### Which of the point defects in crystals that contain nitrogen has the wanted defect formation energy

The task is to find, among 12 point defects in crystals that contain nitrogen, one with a defect formation energy of 8.591 eV ± 0.400 eV. Candidates are calculated one by one with PBEsol in Quantum ESPRESSO.

The candidates and their outward shifts of the neighbours from earlier calculations are listed in the table.

```
candidate	crystal structure	defect	mean outward shift of neighbours (Å)
Ga2PN	P3m1	N vacancy, cell of 35 atoms	-0.087
InAlN2	P3m1	N-on-Al antisite, cell of 36 atoms	0.170
Zr5CN4	R-3m	Zr vacancy (site 3 of 3), cell of 29 atoms	0.104
YSc2N3	P2/m	Y vacancy, cell of 23 atoms	0.096
ScAlInN3	P3m1	Al vacancy (site 1 of 2), cell of 35 atoms	0.559
ZrTi4N5	R-3m	Zr vacancy, cell of 39 atoms	0.029
Sc2Al3GaN6	Cm	N vacancy (next to 1 Al, 1 Ga and 2 Sc), cell of 35 atoms	-0.102
Mg2SiGeN4	P2_1	Mg vacancy (site 2 of 2), cell of 31 atoms	0.152
YScInN3	Imm2	Sc-on-Y antisite, cell of 30 atoms	-0.075
Ta2WMoN4	P3m1	Ta-on-Mo antisite, cell of 32 atoms	0.001
AlGaIn6N8	P3m1	N vacancy (site 3 of 4), cell of 31 atoms	-0.041
Al2InN3	P3m1	N vacancy (site 3 of 6), cell of 35 atoms	-0.115
```

Earlier results for point defects in crystals that contain nitrogen show that a larger outward shift of the neighbours mostly goes with a higher defect formation energy. This guides the choice among the candidates.

First comes the N-on-Al antisite in InAlN2, with a defect formation energy of 7.462 eV. The result is below the target, so a crystal with a larger outward shift of the neighbours comes next. This is the Al vacancy in ScAlInN3, with 0.559 Å. Its result is 8.575 eV. Its value meets the target of 8.591 eV. This is the crystal that was looked for.